# Target maximum atomic spin moment: a search among crystals that contain gold

Candidates: 8 crystals that contain gold. Wanted: a maximum atomic spin moment of 4.242 μB, tolerance 0.100 μB. The maximum atomic spin moment is computed candidate by candidate with LAK in VASP 6.6.1. Structures come from an earlier relaxation with PBEsol.

For each candidate, the density of states near the Fermi level is already known from earlier calculations. The values are:

```
candidate,DOS within 0.2 eV of the Fermi level (states/eV per atom)
Mn2NiAuSb2 (R3m),0.2
K2MnAuF6 (Fm-3m),0.1
Mn3Zn2Au (P-3m1),0.4
TiAu (WC type),0.5
TiAu (Pmma),0.7
TiAu (CsCl type),0.7
TiAu2 (I4/mmm),0.4
Mn3Zn4Au (Cmmm),0.5
```

Known trend for crystals that contain gold: as density of states near the Fermi level rises, maximum atomic spin moment mostly falls. The choice of candidates follows this.

The first candidate is Mn3Zn2Au. Its maximum atomic spin moment comes out as 3.947 μB. That is too low. Next comes a crystal with a lower density of states near the Fermi level: Mn2NiAuSb2, at 0.2 states/eV per atom. It gives 4.197 μB. This crystal fits. The search is complete after two runs.